The task is to find the share of Sb replaced by P that brings the mean nearest-neighbour distance of GaSb (zinc blende) to 2.3722 Å, within 0.0200 Å, using PBE in VASP. Our options for the calculation are 0, 25, 50, 75 and 100 %. Any answer has to be one of these.

The first run, at 50 %, gives 2.4958 Å. Since the value is above the target and one run doesn't show the direction, we add a second run at 25 %, which gives 2.5424 Å. That step went the wrong way, so we go to the other side, 75 %, and get 2.4432 Å. Since the step was in the right direction but too small, 100 % is next, and it gives 2.3832 Å. So 100 % is our answer, with 2.3832 Å, found in four runs.

Now lining up the runs in the order they were made gives the following table.

```
share replaced (%)	mean nearest-neighbour distance (Å)
50	2.4958
25	2.5424
75	2.4432
100	2.3832
```